The target is an effective electron mass of 0.118 mₑ, within 0.010 mₑ, among 10 crystals of space group Cm. Each candidate is calculated in turn with revPBE, using SIESTA. The crystal structures had been relaxed with PBEsol before these calculations.

The table lists the band gap for each candidate, known from earlier calculations.

\begin{tabular}{lr}
\hline
candidate & band gap (eV) \\
\hline
Ga4In2AsP5 & 0.759 \\
Al2GaIn3As3P3 & 1.255 \\
Ga2SiGeO7 & 3.146 \\
YGa4InN6 & 1.421 \\
ScAl4InN6 & 3.108 \\
Y2Sc2GaN5 & 0.712 \\
Sc2SiGeO7 & 4.492 \\
ScGa4InN6 & 1.788 \\
Y2SiGeO7 & 4.745 \\
In2SiGeO7 & 2.559 \\
\hline
\end{tabular}

For crystals of space group Cm, earlier results show that the effective electron mass is mostly larger where the band gap is larger. This rule guides which candidate comes next.

In2SiGeO7 comes first. Its effective electron mass is 0.303 mₑ. Since the result exceeds the target, ScGa4InN6 follows, its band gap being smaller at 1.788 eV. The result is 0.183 mₑ. From a linear estimate the target lies near a band gap of 1.370 eV. Among the candidates left, YGa4InN6 at 1.421 eV is closest. It returns 0.153 mₑ. Linear estimate: a band gap near 0.993 eV. The closest remaining candidate is Ga4In2AsP5, at 0.759 eV, with a result of 0.123 mₑ. The search ends here, since this crystal meets the target of 0.118 mₑ.